Among 12 crystals of space group R-3m, one with a minimum direct gap of 2.8 eV, within 0.2 eV, was sought. Candidates were calculated one after another with r2SCAN+rVV10, using VASP. Structural relaxation had been done beforehand with PBE+D3(BJ). Below, the already known mean atomic mass is listed for every candidate.

```
candidate,mean atomic mass (u)
La2Se3,103
Sb2Te2Se,116
Bi2Se2S,122
Sc2Se3,65
MgBr2,61
Sb2TeSe2,106
Bi2Se3,131
Bi2Te2S,141
ZnCl2,45
HfBrN,91
Y2Se3,83
MgCl2,32
```

For crystals of space group R-3m, earlier results indicated that the minimum direct gap was mostly smaller where the mean atomic mass was higher. This rule guided the search.

The first candidate was Bi2Se3, whose minimum direct gap came out as 0.4 eV. Since the value fell short of the target, the next candidate was HfBrN, with a lower mean atomic mass of 91 u. Its result was 2.8 eV. This crystal matched the target of 2.8 eV, and the search was ended after two runs.